The search covers 9 crystals of space group Pmn2_1 that contain oxygen. Target: a density of 8.1 g/cm³, within 0.1 g/cm³. Each run is one PBEsol calculation in VASP for one candidate. We already have the mean atomic mass for all candidates. They are listed here.

| candidate | mean atomic mass (u) |
|---|---|
| WSnO5 | 54.6 |
| TaSbO4 | 61.1 |
| TaAsO4 | 53.3 |
| TaBiO4 | 75.7 |
| SnSiO4 | 35.1 |
| ScHO2 | 19.5 |
| LaLu2YO6 | 67.4 |
| YTi2AgO6 | 38.9 |
| CdBi2O6 | 69.6 |

For crystals of space group Pmn2_1 that contain oxygen, a higher mean atomic mass mostly means a higher density. We use this to choose the next candidate. The first candidate is YTi2AgO6. Its density comes out at 5.8 g/cm³. The result is below the target. Next: a crystal with a higher mean atomic mass, namely LaLu2YO6 (67.4 u). Result: 8.1 g/cm³. That matches the target. The search stops here.